A target Young's modulus among crystals of space group I-42m

Which of 8 crystals of space group I-42m has a Young's modulus of 43 GPa, within 5 GPa? We calculate the Young's modulus for one candidate at a time, with PET-OMat-S in UPET.

Earlier work gives us the mean nearest-neighbour distance for all candidates. The table collects them.

| candidate | mean nearest-neighbour distance (Å) |
|---|---|
| NaAg2PS4 | 2.29 |
| Al4Ga4P3N5 | 2.05 |
| MgCu2SiSe4 | 2.39 |
| BeAl2SiN4 | 1.81 |
| Ag2HgSiTe4 | 2.67 |
| Mg2AlCuS4 | 2.33 |
| Li3BiO4 | 2.00 |
| CoCu2SiTe4 | 2.57 |

Among crystals of space group I-42m, a larger mean nearest-neighbour distance mostly goes with a lower Young's modulus, as earlier results show. This guides our next pick. First we calculate Al4Ga4P3N5. We get 173 GPa. This is too high. So we pick a crystal with a larger mean nearest-neighbour distance: Mg2AlCuS4, with 2.33 Å. It gives 68 GPa. The last two results give a linear estimate: a mean nearest-neighbour distance of about 2.40 Å. We take MgCu2SiSe4, at 2.39 Å, as the nearest remaining candidate. It gives 65 GPa. Too high. CoCu2SiTe4 has a larger mean nearest-neighbour distance, 2.57 Å. Its result is 48 GPa. So this crystal is the one we want. The search ends.